Among 12 films that contain oxygen, which one has an ionisation energy of 7.967 eV (within 0.100 eV)? We compute candidates singly with HISS in the unnamed code. We take the crystal structures from an earlier relaxation with HSE06.

We start from the band gap of the candidates, which earlier calculations provide and the following table shows.

```
candidate          crystal structure    film  band gap (eV)
Ag2SeO4(001)                    Fddd   9.4 Å          3.541
K2Ge2Pb2O7(10-10)                P-3  10.0 Å          4.020
Sr2SnO4(110)                    Cmce   5.2 Å          4.324
Bi2SO2(001)                     Pnnm   7.6 Å          2.762
CaMoO4(101)                   I4_1/a  14.2 Å          5.947
ZnSiO3(11-20)                    R-3   4.8 Å          5.566
GaBiO3(001)                     Pcca  19.8 Å          3.599
MoO2(111)                   fluorite   8.5 Å          3.505
TeO2(100)                 P2_12_12_1  10.7 Å          4.506
CuScO2(11-20)                   R-3m   8.0 Å          4.042
Ga2O3(100)                      Pbcn  14.7 Å          5.106
NiMoO4(110)                     Cmcm   9.4 Å          3.891
```

For films that contain oxygen, earlier results link a larger band gap mostly to a higher ionisation energy. We pick candidates with this in mind.

First we compute K2Ge2Pb2O7(10-10) and find an ionisation energy of 5.883 eV.

We need a larger band gap and take CaMoO4(101), with 5.947 eV. It returns 7.954 eV.

That matches the target 7.967 eV within the tolerance, and the search stops at this crystal after two runs.